At which strain along [001] under uniaxial stress does the mean nearest-neighbour distance of Al2Ga2GeO8 (C2/m) come to 1.8270 Å, within 0.0004 Å? I used PBE calculations in VASP 6.6.1 to find out. I can only run the calculation at the following settings: -2.4, -1.2, 0, +1.2 and +2.4 %.

A first calculation at 0 % gives 1.8247 Å.
So far the value is too low. Since stretching a crystal usually moves its atoms apart, I moved to +1.2 %, which gives 1.8268 Å.
This is within the tolerance, so I ended the search here.